Target: a mean nearest-neighbour distance of 2.11 Å, within 0.02 Å. Candidates: 12 crystals that contain carbon. Method: r2SCAN in VASP 6.6.1, one crystal per run.

Each candidate's mean atomic mass is known beforehand and appears in the table below.

```
candidate	mean atomic mass (u)
TiTa2W2C5 (I4/mmm)	83.8
NbWC2 (Pmm2)	75.2
GeSn2Pb4C (P3m1)	143.9
Nb3W3C2N4 (Cm)	75.9
Ta3CS2 (Amm2)	103.2
NbV2CN2 (Pm)	39.1
Ti3Ta2NbC6 (P2/m)	55.9
NaCNO (R3m)	16.3
Ta3Nb3P4C2 (P-3m1)	80.8
Hf2Ti3CN4 (R-3m)	56.9
Mo3C (Pnma)	75.0
Ta6CN2 (C2/m)	125.1
```

Among crystals that contain carbon, a higher mean atomic mass has mostly gone with a larger mean nearest-neighbour distance in earlier results, and this guides which candidate to try next.

First up is Hf2Ti3CN4, with a calculated mean nearest-neighbour distance of 2.18 Å. Since the value is too high, the next choice is NbV2CN2, whose mean atomic mass of 39.1 u is lower. It yields 1.97 Å. The last two results, joined by a straight line, indicate a mean atomic mass of about 51.0 u. The next candidate is therefore Ti3Ta2NbC6, whose mean atomic mass of 55.9 u is closest, and the calculation gives 2.17 Å. Based on the results so far and the rule used to guide the search, the crystal we want should have a mean atomic mass between 39.1 u and 55.9 u. None of the remaining untried candidates falls in that range. The closest result was that of Ti3Ta2NbC6, at 2.17 Å.